At which shear strain between [001] and [110] does the band gap of GaP (zinc blende) reach 1.075 eV, within 0.020 eV? Calculations with WC in GPAW answer this. Only the settings 0, +1.5, +3 and +4.5 % are available for runs.

Run 1 at 0 %: 1.510 eV. The first run was made at an end of the range, and its value exceeds the target. This leaves settings on one side only, and +3 %, run next, gives 1.235 eV. The linear estimate from the last two runs is about +4.7 %. The next run uses the nearest available setting, +4.5 %, and gives 1.072 eV. That is close enough to 1.075 eV, and no further runs are made.